Finding the pressure at which GeCl3 (R-3) reaches a target lattice parameter a

The question is which pressure gives GeCl3 (R-3) a lattice parameter a of 5.956 Å, with a tolerance of 0.030 Å. HSE06+D3 calculations in VASP settle it. Only the settings 0, 1, 2, 3 and 4 GPa are available for calculation, and no values in between can be run.

First, 1 GPa: the run gives 6.197 Å. It is known that pressure usually shortens the lattice parameters. Because the current value is too high, the next run used 3 GPa and obtained 5.961 Å. That result is within the tolerance, and the search stops after two runs.